Calculations with PBEsol in VASP were used to find the share of Sn replaced by W at which SnO2 (rutile) has a density of 9.0 g/cm³, within 0.3 g/cm³. No runs can be made at settings other than 0, 25, 50, 75 and 100 %.

The search was started at 25 %, where 7.5 g/cm³ was obtained. Too low a value was obtained, and one run does not show which way to go. A second run at 0 % gave 6.8 g/cm³. A straight line through the last two runs reaches the target at about 79 %. The nearest available setting, 75 %, was run next and gave 9.6 g/cm³. A linear estimate from the last two runs puts the target at about 59 %, so the nearest setting available, 50 %, was used next. It gave 8.2 g/cm³. The search ended without a suitable setting. The results for 50 % and 75 %, which are neighbours among the available settings, enclose the target of 9.0 g/cm³, yet both lie outside the tolerance. 75 % comes closest, at 9.6 g/cm³, and linear interpolation between the two gives about 64 % for the target.

The table below gives every run mentioned above, in the sequence in which it was carried out.

| share replaced (%) | density (g/cm³) |
|---|---|
| 25 | 7.5 |
| 0 | 6.8 |
| 75 | 9.6 |
| 50 | 8.2 |